It is asked at which biaxial strain in the (0001) plane the effective hole mass of TiSiC2 (P6_3mc) reaches 0.50 mₑ, within 0.02 mₑ. The question is answered by calculations with PBE in Quantum ESPRESSO 7.5. The settings open to calculation are restricted to -3, -2, -1 and 0 %.

The search is begun at 0 %, where 0.69 mₑ is obtained.

The first run was made at the outermost setting available, and the value it gave lies above the target. Only settings on one side therefore remain, and the next run is made at -1 %, which gives 0.50 mₑ. The tolerance is thereby met, and no further runs are needed.